Biaxial strain in the (001) plane required for a target volume per atom in Sn (I4_1/amd)

Calculations with PBE+D3(BJ) in Quantum ESPRESSO determine the biaxial strain in the (001) plane at which Sn (I4_1/amd) has a volume per atom of 27.87 Å³, to within 0.06 Å³. The available settings are limited to -1, 0, +1 and +2 %.

Run 1 at +1 % yields 27.53 Å³.

The value is too low. Since stretching a crystal usually gives it more volume, the next setting is +2 %, which gives 27.90 Å³. This is within tolerance. The search ends.